The aim is to identify the share of S replaced by Te for which the formation energy of Cd4SeS3 (Cm) equals -0.60 eV/atom to within 0.01 eV/atom. This is addressed by calculations with VASP at the r2SCAN level. The settings accessible to the calculations are restricted to 0, 33.3, 66.7 and 100 %.

A first run at 0 % gives -0.78 eV/atom. A value that was too low was obtained at the extreme setting used first, so that only one side of the range was left to be searched. The calculation with 66.7 % gave -0.64 eV/atom. A straight line through the last two results reaches the target at about 86 %. The nearest available setting, 100 %, gives -0.60 eV/atom. This is within the tolerance of the target, -0.60 eV/atom, and the search was ended after three runs.